This search goes through 15 crystals of four elements until one reaches a maximum zone-centre phonon frequency without LO shift of 434.91 cm⁻¹ within 20.00 cm⁻¹. Calculations use PBEsol in VASP, one candidate at a time.

For all candidates, the mean atomic mass is known in advance:

| candidate | structure | mean atomic mass (u) |
|---|---|---|
| RbLiMgF4 | P4/mmm | 28 |
| ScInCd2O5 | P6_3/mmc | 52 |
| Fe2SbAsS2 | P-1 | 62 |
| AlGa2In2P5 | Cm | 55 |
| Mg4SiGeO8 | F-43m | 23 |
| ScAl2InN4 | P4mm | 34 |
| Al2GaSb2As | Imm2 | 74 |
| MgCuPdSn | F-43m | 78 |
| Rb2InAgF6 | Fm-3m | 51 |
| AlNiRuW | F-43m | 93 |
| KLiTa2O6 | Pmm2 | 50 |
| Mg2ZnCdO4 | P4mm | 36 |
| In2CuAsTe2 | I-4m2 | 104 |
| Zn2Cd2Te3Se | C2 | 102 |
| ZnAlGaSe4 | I-4 | 68 |

In earlier results for crystals of four elements, the maximum zone-centre phonon frequency without LO shift is mostly lower where the mean atomic mass is higher. The search relies on this within these crystals. The first candidate is MgCuPdSn, with a maximum zone-centre phonon frequency without LO shift of 244.91 cm⁻¹. The value falls short. AlGa2In2P5, with a lower mean atomic mass of 55 u, is tried next and gives 425.39 cm⁻¹. This crystal matches the target of 434.91 cm⁻¹, and the search ends after two runs.